Search for Bi2Te2S (R-3m): at what biaxial strain in the (0001) plane is the maximum zone-centre phonon frequency without LO shift equal to 193.5 cm⁻¹, within 0.6 cm⁻¹? Each run is a PBEsol+D3(BJ) calculation in SIESTA. Runs are available only at 0, +1.2, +2.4 and +3.6 %.

Starting at 0 % gives 199.0 cm⁻¹.

The first run used the setting at the end of the range, and its value was too high. Only settings on one side remain. The next run uses +2.4 % and gives 193.9 cm⁻¹.

This is within the tolerance. The search ends.